The mean nearest-neighbour distance of Co (hcp) should come to 2.469 Å, within 0.001 Å. The thickness of a film with (0001) faces that achieves this is sought with SevenNet-0 in SevenNet. At 5.9, 9.9, 13.9 and 17.8 Å a run is possible, and at no other setting.

A first calculation at 9.9 Å returns 2.486 Å. The value exceeds the target. To find the direction, a second run is made at 13.9 Å. Result: 2.473 Å.

Going the same way, the search continues at 17.8 Å. Result: 2.470 Å. That is within the tolerance of the target, so the search ends.